## Matching a wanted volume per atom within a set of crystals of three elements

This search looks among 9 crystals of three elements for one with a volume per atom of 27.49 Å³, within 0.60 Å³. Candidates are calculated one by one with PBE in VASP. The mean atomic mass is known for all candidates. It is listed below.

```
candidate            mean atomic mass (u)
TiTaCo6 (P-6m2)                     72.80
SrGa2Sn2 (Imm2)                     92.90
Co2RhRu (Cm)                        80.46
TiAlAg (P3m1)                       60.91
Dy2FeC4 (Ibam)                      61.27
HfGeO4 (I4_1/a)                     52.52
Dy4Ga16Co3 (P4/mmm)                 84.45
In2CdTe4 (I-42m)                   121.78
PdPtSi4 (R-3m)                      68.97
```

Among crystals of three elements, a higher mean atomic mass mostly goes with a larger volume per atom. This follows from earlier results and guides the search.

First, Co2RhRu is calculated. The result is 12.43 Å³. Since the value is too low, we move to a higher mean atomic mass. The candidate is In2CdTe4 (121.78 u), which gives 37.05 Å³. The result is above the target. The next choice is SrGa2Sn2, with a lower mean atomic mass of 92.90 u. It gives 27.45 Å³. This matches the target of 27.49 Å³. The search stops with this crystal.